# Locating a required maximum zone-centre phonon frequency without LO shift among crystals that contain potassium

Among 11 crystals that contain potassium, we seek a maximum zone-centre phonon frequency without LO shift of 797.4 cm⁻¹, within 30.0 cm⁻¹. Each trial is one MACE-MPA-0+D3(BJ) calculation in MACE. For each candidate, the mean atomic mass is given:

| candidate | structure | mean atomic mass (u) |
|---|---|---|
| KScTi2O6 | P4/mmm | 28 |
| KHfTiBiO6 | F-43m | 57 |
| K2LaAlTe4 | C2/m | 94 |
| K2LaScTe4 | C2/m | 97 |
| KLaAu4O8 | I-4 | 78 |
| K4IrO4 | I4/m | 46 |
| KScHf2O6 | P4/mmm | 54 |
| K4NiPtH4 | P4/mmm | 41 |
| KLaHf2O6 | I-42m | 63 |
| KNbWO6 | Imma | 46 |
| KBaTiNbO6 | F-43m | 41 |

Guide: in earlier results for crystals that contain potassium, the maximum zone-centre phonon frequency without LO shift is mostly lower where the mean atomic mass is higher.

1. Calculating K2LaAlTe4 first yields a maximum zone-centre phonon frequency without LO shift of 192.4 cm⁻¹.
2. Too low, so the next pick has a lower mean atomic mass: KLaHf2O6, 63 u, giving 768.7 cm⁻¹.

This crystal meets the tolerance and ends the search.